**Finding a crystal with a chosen electron affinity among films that contain nickel**

Among 10 films that contain nickel, one with an electron affinity of 2.6 eV (tolerance 0.2 eV) is sought. Candidates are calculated one after the other with r2SCAN+rVV10 in the unnamed plane-wave code.

Earlier calculations provide the mean nearest-neighbour distance for every candidate, as summarised below.

\begin{tabular}{lrrr}
\hline
candidate & crystal structure & film & mean nearest-neighbour distance (Å) \\
\hline
LaNiBi(110) & half-Heusler & 4.7 Å & 2.4950 \\
SrNiO3(10-10) & P6\_3mc & 13.9 Å & 2.0062 \\
Y2ZnNiO6(11-20) & R-3 & 8.1 Å & 1.9365 \\
NbNiO4(010) & P2/c & 10.9 Å & 1.8761 \\
TiNiGe(110) & half-Heusler & 9.9 Å & 2.3716 \\
LiNiSO(11-20) & P3m1 & 6.0 Å & 1.9287 \\
BaNiF6(11-20) & R-3m & 3.7 Å & 1.8942 \\
HfNiGe(110) & half-Heusler & 12.3 Å & 2.4587 \\
MgNiO3(0001) & R-3 & 13.5 Å & 1.8753 \\
NiAsO4(110) & I4\_1md & 13.2 Å & 1.8028 \\
\hline
\end{tabular}

Earlier results for films that contain nickel show that those with a larger mean nearest-neighbour distance mostly have a smaller electron affinity. This guides the choice of the next candidate. We start with NbNiO4(010), which gives 7.9 eV. This is too high, so a crystal with a larger mean nearest-neighbour distance is next: HfNiGe(110), whose mean nearest-neighbour distance is 2.4587 Å. It gives 4.1 eV. That is above the target, so we choose LaNiBi(110), whose mean nearest-neighbour distance of 2.4950 Å is larger. It gives 2.6 eV. It matches the target of 2.6 eV within the tolerance, and the search stops after three runs.